Calculations with LDA in VASP search 10 crystals that contain scandium for a volume per atom of 12.46 Å³, within 0.09 Å³. One candidate is calculated at a time.

The table below gives the known mean atomic mass of every candidate.

```
candidate           mean atomic mass (u)
LuScTa2O8 (I-4m2)                   59.2
ScAlN2 (R3m)                        25.0
ScGaInN3 (C2/m)                     45.3
ScAlN2 (P3m1)                       25.0
Sc6InN7 (Immm)                      34.5
YScN2 (Pmmn)                        40.5
ScNbPb2O6 (P4/mmm)                  64.8
Sc3Al2N5 (I4/mmm)                   25.9
YScIn2N4 (P4mm)                     52.4
MgScGaO4 (R3m)                      29.0
```

Earlier results for crystals that contain scandium show that those with a higher mean atomic mass mostly have a larger volume per atom. This trend guided the choice of candidates. The search starts with Sc6InN7. The result is 11.12 Å³. This lies below the target. A higher mean atomic mass is needed. YScIn2N4 has 52.4 u and gives 12.43 Å³. This crystal is therefore the one sought.